Problem: at which share of C replaced by Sn does the volume per atom of C (diamond) reach 7.5 Å³, within 1.0 Å³? We answer this with PBEsol calculations in the unnamed plane-wave code. Calculations are available only at the following settings: 0, 12.5, 50, 87.5 and 100 %.

A first calculation at 0 % returns 5.6 Å³. Since the opening run sat at an end of the available settings and fell short of the target, the search can move in one direction only. The next candidate is 50 %, which yields 15.9 Å³. Next, a straight line through the two latest points suggests about 9 %. The nearest available choice, 12.5 %, yields 8.0 Å³. Since this result is within the tolerance of the target, no further run is needed.

The table below lists every run described above, in the order in which it was made.

| share replaced (%) | volume per atom (Å³) |
|---|---|
| 0 | 5.6 |
| 50 | 15.9 |
| 12.5 | 8.0 |